Task: find the pressure at which the mean nearest-neighbour distance of AlB2N3 (P-6m2) reached 1.591 Å, within 0.001 Å. Calculations were run with PBE+D3(BJ) in GPAW 26.7.0. Runs were possible only at 0, 2, 4 and 6 GPa.

Started at 0 GPa. Result: 1.594 Å. Since the value was too high and pressure usually brings the atoms closer together, the setting was moved to 2 GPa. That run gave 1.591 Å. This result was close enough to the target of 1.591 Å, within the tolerance, and the search was finished.